## Finding the biaxial strain in the (0001) plane that gives BaAlSi (P-6m2) a target density

Goal: a density of 3.871 g/cm³ (tolerance 0.006 g/cm³) for BaAlSi (P-6m2), by adjusting the biaxial strain in the (0001) plane. Method: r2SCAN in VASP 6.6.1. The available settings are limited to -1.5, -1, -0.5 and 0 %, and I have no runs at any other value.

Starting point: 0 %, result 3.825 g/cm³. The value so far is too low. Since stretching a crystal usually lowers its density, I moved to −0.5 %, which gave 3.854 g/cm³. From a straight line through the last two runs I expected the target near −0.79 %. The run at −1 %, the nearest setting, gave 3.883 g/cm³. This search stops without a setting that meets the tolerance. The target of 3.871 g/cm³ falls between the results of the adjacent settings −1 % and −0.5 %, and neither is close enough. The best available is −1 %, which gave 3.883 g/cm³. A linear estimate between them places the target at about −0.79 %.